The question considered is which of 11 single layers reaches an electron affinity of 2.9 eV, with a tolerance of 0.1 eV. The electron affinity is computed candidate by candidate, with PBE0@PBE in GPAW. The crystal structures were relaxed beforehand with r2SCAN+D3(BJ). The table below lists, for each candidate, the band gap obtained in earlier calculations.

| candidate | band gap (eV) |
|---|---|
| Bi5SbTe9 | 1.83 |
| GeSn3S8 | 2.73 |
| AuBr | 3.67 |
| ZnCdBr2Cl2 | 5.54 |
| W3MoS8 | 3.07 |
| SbBr3 | 4.57 |
| CdCl2 | 5.88 |
| AlHO2 | 6.54 |
| Zr2Hf3SeS9 | 2.72 |
| InS | 3.33 |
| BiSb3Te6 | 1.77 |

In earlier results for single layers, the electron affinity was mostly smaller when the band gap was larger. This tendency is used to select among the candidates. Calculated first, Bi5SbTe9 has an electron affinity of 4.0 eV. As the result exceeds the target, the next candidate should have a larger band gap. InS, with 3.33 eV, yields 3.9 eV. To bring the result down, a crystal with a larger band gap is chosen, namely SbBr3 at 4.57 eV, and it yields 3.2 eV. On a straight line through the last two points, the target corresponds to a band gap of approximately 5.10 eV. The nearest remaining crystal, ZnCdBr2Cl2 (5.54 eV), gives 2.9 eV. The result is close enough to 2.9 eV, so this is the crystal that was looked for. The search took four runs.